Here we want to know what biaxial strain in the (11-20) plane brings the mean nearest-neighbour distance of LaCu2 (P6/mmm) to 2.6604 Å, within a tolerance of 0.0010 Å. Each step is a calculation with PBEsol using VASP. You cannot pick any value you like here. Runs are possible at -1.5, -1, -0.5 and 0 %, and at no other settings.

To begin, a run at 0 % yields 2.6800 Å. So far the value is too high. Since stretching a crystal usually moves its atoms apart, the next setting should lie on the side this points to, so we try −0.5 %. It gives 2.6702 Å. Using a straight line through the two latest results, the estimate is about −1.00 %. The closest setting we can use is −1 %, and it yields 2.6604 Å. This result is close enough to the target of 2.6604 Å, and the search stops here after three runs.